## Search over biaxial strain in the (001) plane for a target Fermi velocity of GeSb (rock salt)

For GeSb (rock salt), the question was at which biaxial strain in the (001) plane its Fermi velocity would equal 13.388 ×10⁵ m/s, within 0.030 ×10⁵ m/s. It was answered with PBE calculations run in SIESTA. The settings open to the runs were limited to 0, +1, +2 and +3 %.

At 0 %, the first result was 14.010 ×10⁵ m/s. Starting from an extreme setting gave a value that was too high. With every remaining setting on one side, +2 % was tried next, and the result was 13.693 ×10⁵ m/s. The last step went the right way but not far enough, so the next run was at +3 %, further on. It gave 13.393 ×10⁵ m/s. Since this lay within the tolerance, the search was complete.

All runs described above are listed below in the order in which they were carried out.

| strain (%) | mean Fermi velocity (×10⁵ m/s) |
|---|---|
| 0 | 14.010 |
| 2 | 13.693 |
| 3 | 13.393 |